The question here is which of 11 crystals that contain oxygen has a volume per atom of 11.6 Å³, within 0.3 Å³. The volume per atom is calculated one candidate at a time with r2SCAN in VASP.

The mean atomic mass of each candidate is already known and is listed in the table below.

| candidate | structure | mean atomic mass (u) |
|---|---|---|
| YAlO3 | R-3c | 33 |
| KGaO2 | R-3m | 35 |
| ZrTiO4 | Cmmm | 34 |
| LaNbPb2O6 | Pmm2 | 74 |
| InCuW2O8 | C2/c | 56 |
| Ba3Zr2HfO9 | Cmmm | 61 |
| CaLa2TiO6 | R-3 | 46 |
| Ca3SnO | Pm-3m | 51 |
| ZrTi2GeO8 | I-42m | 32 |
| MgMn2O4 | I4_1/a | 28 |
| LiBiO3 | R-3 | 53 |

Previous results for crystals that contain oxygen indicate that the volume per atom is mostly larger where the mean atomic mass is higher. This relation guided the search.

The search starts with Ca3SnO, which gives 22.5 Å³.

This is too high, so the next candidate has a lower mean atomic mass: MgMn2O4, with 28 u. It gives 10.8 Å³.

A linear estimate points to a mean atomic mass of about 30 u. Among the remaining crystals, ZrTi2GeO8 is closest (32 u). For it, 10.2 Å³ is found.

With ZrTi2GeO8, the value moved away from the target instead of closer, which shows that the mean atomic mass does not decide everything. The search therefore continues. Since the result is below the target, a crystal with a higher mean atomic mass is chosen next. This is KGaO2, whose mean atomic mass is 35 u, and it gives 12.1 Å³.

The last two results give a straight line. The target lies at a mean atomic mass of about 34 u. Of the candidates left, ZrTiO4 is closest (34 u). It gives 11.7 Å³.

This is within the tolerance of the target, so this crystal is the one that was looked for.